**Tuning the mean nearest-neighbour distance of DyAs (rock salt) by strain along [001] under uniaxial stress**

This study addressed the strain along [001] under uniaxial stress required for a mean nearest-neighbour distance of 2.8537 Å in DyAs (rock salt), within 0.0040 Å. The mean nearest-neighbour distance was calculated with SevenNet-l3i5 using SevenNet. Only the settings -3, -2, -1 and 0 % were available for the calculations.

At -1 %, the initial run resulted in 2.8844 Å. The next step followed from the fact that stretching a crystal usually moves its atoms apart. Given that the value so far was too high, -3 % was evaluated and produced 2.8262 Å. Drawing a straight line through the last two points gave an estimate of about -2.1 %. The nearest available setting was -2 %, which gave 2.8553 Å. With this value within the tolerance, the search ended.